At which biaxial strain in the (10-10) plane does the mean nearest-neighbour distance of SiC (P6_3mc) reach 1.8771 Å, within 0.0008 Å? Answered by Vashishta calculations in LAMMPS. Choice of setting is restricted to -1.5, -1, -0.5 and 0 %.

The first setting, 0 %, gives 1.8823 Å. The result so far is too high, and stretching a crystal usually moves its atoms apart. -1 % is therefore next and gives 1.8714 Å. A straight line through the last two runs reaches the target near -0.48 %. The nearest available setting is -0.5 %, which gives 1.8768 Å. The target of 1.8771 Å is met within tolerance, so the search stops here.